Search among crystals that contain carbon for a target elastic constant C33

The aim was to find which of 8 crystals that contain carbon had an elastic constant C33 of 140.5 GPa, within 10.0 GPa. The elastic constant C33 was calculated for one candidate at a time with PET-OMat-S in UPET.

Values of formation energy for all candidates were available from earlier calculations and are tabulated below.

| candidate | structure | formation energy (eV/atom) |
|---|---|---|
| Zr2TaC | P6_3/mmc | −0.346 |
| Si2SnC3 | P3m1 | 0.225 |
| ZrTi2CN2 | I4mm | −1.482 |
| Hf2Ti2CN3 | R3m | −1.584 |
| MoSiC2 | P-4m2 | 0.360 |
| ZrHfC2 | P4/mmm | −0.958 |
| LiZr4AlC2 | P-6m2 | −0.533 |
| Ga2GeC | P6_3/mmc | 0.540 |

The choice of candidates followed a trend seen in earlier results for crystals that contain carbon: where the formation energy was higher, the elastic constant C33 was mostly lower.

The first candidate was Zr2TaC, with a calculated elastic constant C33 of 254.8 GPa. The result lay above the target. The next candidate, Si2SnC3, had a higher formation energy (0.225 eV/atom) and gave 417.3 GPa. For Si2SnC3, the value went the wrong way despite the rule of thumb. The formation energy alone did not decide the outcome, and the search went on. Since the value exceeded the target, Ga2GeC was chosen for its higher formation energy of 0.540 eV/atom. Its result was 144.1 GPa. The match was found here, after three runs.